# Choosing the biaxial strain in the (001) plane to tune the volume per atom of TaNbAl2O8 (Cm)

Question: which biaxial strain in the (001) plane gives TaNbAl2O8 (Cm) a volume per atom of 11.878 Å³, to within 0.040 Å³? Runs with UPET at the PET-MAD-S 1.6 level settle it. Runs are available only at 0, +1.2, +2.4 and +3.6 %.

A first calculation at 0 % yields 11.753 Å³. So far the result is too low, and stretching a crystal usually gives it more volume. The search therefore moves to +2.4 %, with 12.165 Å³. From a straight line through the last two runs, the estimate is +0.7 %. The run at +1.2 %, nearest to it, gives 11.956 Å³. The target of 11.878 Å³ falls between the results for 0 % and +1.2 %, two adjacent settings, and neither result is within tolerance. So no setting fits. The closest is +1.2 % (11.956 Å³), and a straight line between the two meets the target at roughly +0.7 %.